The mean nearest-neighbour distance of 11 crystals of space group I4/mmm is to be calculated with PBEsol in the unnamed plane-wave code, one candidate at a time, until one meets 2.5226 Å within 0.0200 Å. Each candidate's mean atomic mass, already known, appears in the table below.

| candidate | mean atomic mass (u) |
|---|---|
| Na2PdH2 | 30.9 |
| Zn2AlCu5 | 59.4 |
| BaMnPb2 | 151.7 |
| In4Cu3 | 92.8 |
| AlAu2 | 140.3 |
| TaNi3 | 89.3 |
| PtRhIr2 | 170.6 |
| Ru8W | 110.3 |
| NbW8 | 173.7 |
| BaWSb2 | 141.2 |
| Al4Co2AgRu | 54.3 |

For crystals of space group I4/mmm, earlier results indicate that the mean nearest-neighbour distance is mostly larger where the mean atomic mass is higher, and the search made use of this.

1. We begin with Ru8W, which gives 2.6608 Å.
2. With the result too high, the search moves to TaNi3, whose mean atomic mass of 89.3 u is lower, and obtains 2.5363 Å.

Since this result lies within the tolerance, the crystal is the one sought, and no further candidates were needed.